Searching crystals of space group I4/mcm for a chosen density

The task is to find which of 12 crystals of space group I4/mcm has a density of 6.593 g/cm³, within 0.200 g/cm³. The density is calculated for one candidate at a time with optB88-vdW in CP2K 2026.2. For every candidate, the mean atomic mass is known beforehand and given below.

```
candidate  mean atomic mass (u)
KAuF4                      52.0
SrZrO3                     45.4
Zr2Rh                      95.1
SrHfO3                     62.8
Ti2Rh                      66.2
KAgF4                      37.2
KBrF4                      32.5
SrTiO3                     36.7
Hf2Rh                     153.3
InTlSe2                   119.3
Al2Cu                      39.2
CdGeS2                     62.3
```

For crystals of space group I4/mcm, earlier results suggest that the density is mostly higher when the mean atomic mass is higher. The choice of candidates follows this trend. Our first calculation, for KBrF4, gives a density of 3.055 g/cm³. The target lies above this result, so the search continues with Ti2Rh, which has a higher mean atomic mass of 66.2 u. It yields 6.664 g/cm³. This crystal therefore meets the target of 6.593 g/cm³, and the search is complete after two runs.